An ionisation energy of 6.774 eV, within 0.080 eV, was sought among 12 films with (001) faces by calculating one candidate at a time with PBEsol in VASP 6.6.1. The following table gives the mean nearest-neighbour distance of the candidates, taken from earlier calculations.

```
candidate,crystal structure,film,mean nearest-neighbour distance (Å)
Na3Li2Cl5(001),–,"14 Å, Li at the surface",2.6053
LaGaO3(001),Pnma,5.5 Å,2.0150
ZrO2(001),P4_2/mnm,6.5 Å,1.9538
AgBr(001),rock salt,14.2 Å,2.8026
KCl(001),rock salt,18.7 Å,3.1115
Pb3TeSe2(001),Immm,19.8 Å,2.9845
Na3PS4(001),I-43m,17.3 Å,2.3432
BeO(001),P4_2/mnm,12.1 Å,1.5915
SiGeO4(001),P2_1,14.1 Å,1.6465
Al2Ga2GeO8(001),C2/m,15.2 Å,1.8251
LaNbO4(001),I4_1/a,5.8 Å,1.9395
LiGaO2(001),P4_12_12,4.8 Å,1.8227
```

For films with (001) faces, earlier results indicate that the ionisation energy is mostly lower where the mean nearest-neighbour distance is larger. This was taken into account when the candidates were chosen.

The first candidate is Pb3TeSe2(001), whose ionisation energy was calculated as 4.433 eV.

A crystal with a smaller mean nearest-neighbour distance was needed after this low value, and SiGeO4(001), at 1.6465 Å, was calculated, giving 8.082 eV.

A straight line through the last two results places the target at a mean nearest-neighbour distance of about 2.1261 Å. Of the remaining candidates, LaGaO3(001) comes nearest (2.0150 Å), and it gave 5.436 eV.

Drawing a straight line through the last two results gives a mean nearest-neighbour distance of about 1.8287 Å. Calculation of Al2Ga2GeO8(001), the nearest remaining candidate at 1.8251 Å, yielded 6.762 eV.

The search was accordingly concluded, this crystal being the one that was looked for.